**A Young's modulus target and a screen of crystals that contain zinc**

To find a crystal among 9 crystals that contain zinc with a Young's modulus of 86.0 GPa (within 2.0 GPa), I calculated candidates one at a time using SevenNet-0 in SevenNet. From earlier calculations, the formation energy of each candidate is already known:

| candidate | structure | formation energy (eV/atom) |
|---|---|---|
| Zn2AlCuTe4 | Ama2 | −0.4280 |
| Mg2Zn3CdO6 | R3 | −1.7878 |
| ZnCdSn2O4 | P4/mmm | −0.8837 |
| MgZnSeS | P3m1 | −1.0258 |
| Y4ZnP4O | P-43m | −1.5351 |
| ZnCuO2 | Ima2 | −0.9257 |
| K2ZnS2O6 | R-3m | −1.5884 |
| Mg2Zn3O5 | R3m | −1.9414 |
| MgZnSn2As4 | Ama2 | −0.2456 |

The choice is guided by a trend seen in earlier results for crystals that contain zinc: a higher formation energy mostly goes with a lower Young's modulus. Starting with Zn2AlCuTe4, the result is 43.8 GPa. To bring the value up, K2ZnS2O6 is next, as its formation energy is lower (−1.5884 eV/atom). The result is 60.2 GPa. Since the result is below the target, I picked Mg2Zn3O5, with a lower formation energy of −1.9414 eV/atom, and got 111.8 GPa. From a linear estimate, the target should be near a formation energy of −1.7649 eV/atom. Among the remaining crystals, Mg2Zn3CdO6 (−1.7878 eV/atom) is closest and gives 102.2 GPa. So the search ends without a match. Going by the results so far and the rule that guided the search, the crystal we want should have a formation energy between −1.7878 eV/atom and −1.5884 eV/atom, but none of the untried candidates lies in that window. The closest I got was Mg2Zn3CdO6, at 102.2 GPa.